This search looks for the biaxial strain in the (110) plane that gives GaN (rock salt) a mean nearest-neighbour distance of 2.1046 Å, with a tolerance of 0.0020 Å. All runs use PET-OMat-S in UPET 0.3.1. Runs are available only at -1.5, -0.75, 0, +0.75 and +1.5 %.

The search starts at 0 %, which gives 2.1376 Å. It is known that stretching a crystal usually moves its atoms apart. The value so far being too high, -0.75 % was chosen next and gave 2.1217 Å. By a straight line through the two latest values, the target lies at about -1.56 %. At -1.5 %, the nearest setting, the result is 2.1056 Å. The target of 2.1046 Å is met within the tolerance, and the search is complete.